This search covers 15 films with (11-20) faces. It seeks an ionisation energy of 6.46 eV (tolerance 0.08 eV) and calculates it with HSE06@PBE in GPAW for one candidate at a time. Structural relaxation used a different method, PBEsol. The table lists the band gap of every candidate, taken from earlier calculations.

| candidate | crystal structure | film | band gap (eV) |
|---|---|---|---|
| AlGaAsP(11-20) | – | 8 Å, As at the surface | 1.734 |
| GeSe(11-20) | R3m | 9.8 Å | 0.861 |
| MgTe(11-20) | wurtzite | 16.0 Å | 3.392 |
| Al2GaN3(11-20) | P3m1 | 7.8 Å | 3.307 |
| Al2GaP3(11-20) | P3m1 | 5.8 Å | 1.156 |
| AlInAsP(11-20) | R3m | 8.1 Å | 1.917 |
| AlInSe3(11-20) | R3c | 6.6 Å | 1.543 |
| Zn2PI(11-20) | P3m1 | 4.0 Å | 3.711 |
| MgZnO2(11-20) | R3m | 6.5 Å | 3.796 |
| Si2Ge(11-20) | P3m1 | 5.9 Å, H-capped | 2.157 |
| MgO(11-20) | P6_3/mmc | 5.2 Å | 4.545 |
| Pb3TeSeS(11-20) | P3m1 | 6.5 Å | 0.896 |
| MgSiN2(11-20) | P3m1 | 7.7 Å | 3.036 |
| Zn2HgTe3(11-20) | P3m1 | 6.6 Å | 2.117 |
| Zn3HgS4(11-20) | P3m1 | 3.9 Å | 3.607 |

Earlier results for films with (11-20) faces show that those with a larger band gap mostly have a higher ionisation energy. This guides the choice here.

The first candidate is MgSiN2(11-20). Its ionisation energy comes out at 5.68 eV. That is too low, so a crystal with a larger band gap is next: MgO(11-20), at 4.545 eV. It gives 6.63 eV. Too high, so next is MgZnO2(11-20), with its smaller band gap (3.796 eV). It comes out at 7.07 eV. MgZnO2(11-20) goes the wrong way despite its band gap. Other factors count too, and the search continues. We need a lower value, so we move to a smaller band gap. Al2GaN3(11-20) has 3.307 eV and gives 6.46 eV. This crystal is the one looked for, found after four runs.